Our task is to find the strain along [0001] under uniaxial stress at which HfTi2V2N5 (R-3m) has a density of 7.681 g/cm³, within 0.005 g/cm³. We shall do this by running r2SCAN calculations in VASP 6.6.1. Only the following settings are available for the runs: -1.6, -0.8, 0, +0.8 and +1.6 %.

Our first calculation is at 0 %. The result is 7.707 g/cm³. With the value currently too high, we can use the fact that stretching a crystal usually lowers its density. This points us to +1.6 %, which gives 7.661 g/cm³.

Fitting a straight line to the last two runs puts the target at about +0.90 %. Running at the nearest available setting, +0.8 %, we obtain 7.684 g/cm³. This is within the tolerance, so the search ends here.